Goal: among 11 crystals that contain tin, find one whose density is 10.627 g/cm³ within 0.100 g/cm³. Calculations use r2SCAN in GPAW, one crystal at a time.

Known values of the mean atomic mass for the candidates:

```
candidate	mean atomic mass (u)
InCuAg4Sn2 (Pm)	105.9
GeSnPb2 (P-4m2)	151.4
Zr2Ge2SnC (I-4m2)	76.4
SnPb2S3 (I4/mmm)	104.9
BaSr2Sn3O9 (P4/mmm)	54.2
LiAgPtSn (F-43m)	107.2
BaSn2PbO6 (Amm2)	67.8
Ge11Sn5 (Pm)	87.0
CuSn (R-3m)	91.1
LiMgPtSn (F-43m)	86.3
ZrPdSn (half-Heusler)	105.5
```

In crystals that contain tin, a higher density mostly goes with a higher mean atomic mass, according to earlier results. This guides the search.

1. The first candidate is BaSr2Sn3O9. Its density comes out as 6.625 g/cm³.
2. This is too low, so we pick a crystal with a higher mean atomic mass: LiAgPtSn, at 107.2 u. It gives 10.595 g/cm³.

This crystal fits, and the search is done after two runs.